The maximum zone-centre phonon frequency without LO shift of crystals of three elements and the choice of a suitable crystal

Using PBE in the unnamed plane-wave code, the maximum zone-centre phonon frequency without LO shift is calculated for one candidate after another, in order to find which of 9 crystals of three elements reaches 730.05 cm⁻¹ within 20.00 cm⁻¹. For each candidate, the mean nearest-neighbour distance has already been calculated. The values are as follows.

```
candidate           mean nearest-neighbour distance (Å)
NaNbS3 (R3c)                                      2.401
BiPO4 (I4_1/amd)                                  1.712
KTe2O6 (Fd-3m)                                    2.133
ZrSnS4 (Imma)                                     2.576
Al2Ni3Cu3 (R-3m)                                  2.450
ZrGe3O8 (P2/m)                                    1.942
KBiS2 (R-3m)                                      2.959
Mn2AlO4 (I4_1/amd)                                1.866
Hf2Sn3O10 (Cmmm)                                  2.093
```

The choice is guided by earlier results for crystals of three elements: where the mean nearest-neighbour distance is larger, the maximum zone-centre phonon frequency without LO shift mostly takes a smaller value. For NaNbS3, the first candidate, the calculation gives 446.94 cm⁻¹. The value is too low. Taking ZrGe3O8 next, whose mean nearest-neighbour distance is 1.942 Å and thus smaller, gives 772.24 cm⁻¹. The last two results suggest, by a linear estimate, a mean nearest-neighbour distance of about 2.002 Å. Hf2Sn3O10 is closest among those left, at 2.093 Å. It yields 731.36 cm⁻¹. As this agrees with the target value of 730.05 cm⁻¹ within the tolerance, this crystal is the one sought.